To find the strain along [100] under uniaxial stress at which the density of Ga2In3P5 (I-4m2) comes to 4.362 g/cm³ (within 0.004 g/cm³), I did a series of GFN1-xTB calculations with tblite 0.8.0. Only -2.4, -1.2, 0, +1.2 and +2.4 % are available as settings for these runs.

The run at 0 % came first, with 4.317 g/cm³.

With the current value too low, and given that stretching a crystal usually lowers its density, the sensible next step was -1.2 %. It produced 4.339 g/cm³.

From a linear estimate through the last two runs, the target should be at about -2.5 %. At -2.4 %, the nearest available setting, the result was 4.362 g/cm³.

Since that falls inside the tolerance, no further runs were needed. In total it took three runs.